Selecting among crystals of four elements by effective electron mass

To find a crystal among 11 crystals of four elements with an effective electron mass of 0.27 mₑ to within 0.03 mₑ, sequential SCAN calculations were carried out in VASP.

For each candidate, the band gap had been obtained in earlier calculations. These values are shown below.

| candidate | structure | band gap (eV) |
|---|---|---|
| KLaSn2O6 | P4/mmm | 2.19 |
| HfTiPb2O6 | Fm-3m | 2.81 |
| NaCdCuTe2 | P-4m2 | 0.56 |
| Mg2PbTe2Se | Imm2 | 1.51 |
| AlIn4AsP4 | Imm2 | 1.13 |
| YAl3InN5 | Imm2 | 1.88 |
| InBAsP | Pmn2_1 | 0.48 |
| NaGeNO | R3m | 0.69 |
| SiGeSn2O8 | Immm | 2.19 |
| CaHfPb2O6 | P4mm | 1.28 |
| Sc3Al2GaN6 | Cm | 2.69 |

Earlier results for crystals of four elements showed that those with a larger band gap mostly had a larger effective electron mass. This trend guided the choice of candidates. We began with Mg2PbTe2Se, which gave 0.57 mₑ. As the result was too high, NaCdCuTe2 followed, with a smaller band gap of 0.56 eV. It gave 0.08 mₑ. A straight line through the last two results placed the target at a band gap of about 0.93 eV. Of the remaining candidates, AlIn4AsP4 came closest, with 1.13 eV, and gave 0.09 mₑ. The value lay below the target, and the search moved to a larger band gap. The candidate CaHfPb2O6, with a band gap of 1.28 eV, gave 0.28 mₑ. The result met the target of 0.27 mₑ within the tolerance, and this crystal was taken as the one sought.